### Finding the thickness of a film with (001) faces that gives NbC (rock salt) the wanted work function

We look for the thickness of a film with (001) faces that gives NbC (rock salt) a work function of 3.374 eV, within 0.020 eV, using PW91 calculations in VASP. Before these calculations, the structures had been relaxed with another method, PBE. The settings that can be run are 4.5, 6.7, 9 and 11.2 Å, and nothing in between.

The first run, at 6.7 Å, gives 3.563 eV.

The value is too high. One run alone does not tell the direction, so we try 4.5 Å next and get 3.381 eV.

With this, the result is within the tolerance and we stop after two runs.